# Finding the biaxial strain in its plane that gives Bi3SbTe6 (single layer) a target mean nearest-neighbour distance

Using PBEsol in VASP 6.6.1, the biaxial strain in its plane was adjusted from run to run to bring the mean nearest-neighbour distance of Bi3SbTe6 (single layer) to 3.051 Å, within 0.001 Å. The available settings are limited to 0, +0.5, +1 and +2 %.

A first calculation at 0 % returns 3.043 Å. The value so far is too low. Since stretching a crystal usually moves its atoms apart, the next run used +1 %, which gave 3.051 Å. This is within the tolerance of the target, so the search ends here.